Finding a match for a given shear modulus in crystals that contain aluminium

This memo tracks a search over 9 crystals that contain aluminium. Target shear modulus: 81.82 GPa, within 2.00 GPa. Runs use r2SCAN in the unnamed plane-wave code, one crystal at a time. The table lists the volume per atom for each candidate, from earlier calculations.

```
candidate   structure  volume per atom (Å³)
Al2GaInSb4      P-4m2                 30.65
Al2Ru            Cmcm                 13.75
ZnAlPSe           R3m                 21.48
Ta2Al5Rh       P4/mmm                 15.59
Al6Sb3As2P       P3m1                 25.64
AlGaAg2Se4        I-4                 24.74
ThAl8Ni4       I4/mmm                 14.59
ZnAlSeN           R3m                 15.57
AlGaIn2P4          Cm                 22.91
```

Earlier results for crystals that contain aluminium show that a larger volume per atom mostly goes with a lower shear modulus. This guides the choice.

Run 1 is AlGaIn2P4. The shear modulus comes out at 43.01 GPa. The result is below target. We move to a smaller volume per atom and pick ThAl8Ni4 (14.59 Å³). Result: 91.12 GPa. Linear estimate from the last two results: volume per atom near 16.20 Å³. Closest remaining candidate: Ta2Al5Rh, at 15.59 Å³. Result: 82.97 GPa. This is the crystal in question, and the search is done.